Goal: an effective electron mass of 1.31 mₑ (tolerance 0.10 mₑ) among 13 crystals of space group Fm-3m that contain fluorine. Method: PBE in Quantum ESPRESSO, one candidate per run.

The table below gives the minimum direct gap of each candidate, taken from earlier calculations.

| candidate | minimum direct gap (eV) |
|---|---|
| K2NaAlF6 | 6.827 |
| RbKCa2F6 | 6.279 |
| HfZnF6 | 6.638 |
| Rb2NiF6 | 1.796 |
| RbKZn2F6 | 3.707 |
| RbKMg2F6 | 6.936 |
| K2NiF6 | 1.738 |
| Cs2SiF6 | 6.879 |
| Ag2SiF6 | 2.701 |
| Cs2NiF6 | 1.838 |
| Cs2PbF6 | 3.811 |
| Rb2SiF6 | 6.953 |
| Na2NiF6 | 1.597 |

For crystals of space group Fm-3m that contain fluorine, earlier results show that a larger minimum direct gap mostly goes with a smaller effective electron mass, and I choose the next candidate on that basis.

I began with K2NiF6, whose effective electron mass I calculated as 2.89 mₑ. To bring the value down, I picked Cs2PbF6, with a larger minimum direct gap (3.811 eV), and got 1.25 mₑ. This is the crystal the search was meant to find, and no further candidates need checking.